### A search through crystals that contain cobalt for a wanted value of density

Among 12 crystals that contain cobalt, one with a density of 9.02 g/cm³, within 0.10 g/cm³, is to be found. Candidates are calculated one by one with r2SCAN in the unnamed code.

The mean atomic mass is already known for every candidate, as listed below.

| candidate | structure | mean atomic mass (u) |
|---|---|---|
| Al3CoNiRu | P4mm | 49.9 |
| CoNi2W2Si4 | P3m1 | 72.9 |
| Co8BC3 | C2/m | 43.2 |
| CoSi | CsCl type | 43.5 |
| Fe2CoSi | F-43m | 49.7 |
| Nb6CoRh | Pm-3 | 89.9 |
| V2Co | I4/mcm | 53.6 |
| Nb3Al5Co4 | Pm | 54.1 |
| Fe7Co | Fm-3m | 56.2 |
| CoW7 | Cmmm | 168.2 |
| Ti4CoNi3Si4 | Pm | 44.9 |
| SrCoGe2O6 | C2/c | 38.8 |

Earlier calculations on crystals that contain cobalt show that the density mostly increases with the mean atomic mass. This rule, which we apply only to crystals that contain cobalt, guides the choice.

Starting with Fe2CoSi, we find a density of 7.66 g/cm³. The value falls short, which points to a crystal with a higher mean atomic mass. For Fe7Co (mean atomic mass 56.2 u) the calculation yields 7.83 g/cm³. We are below the target, so we move to CoNi2W2Si4, with a higher mean atomic mass of 72.9 u. Its result is 8.72 g/cm³. The linear estimate from the last two results is a mean atomic mass of about 78.5 u. We take Nb6CoRh, whose mean atomic mass of 89.9 u is nearest, and obtain 8.98 g/cm³. Since this crystal meets the target, the search is finished after four runs.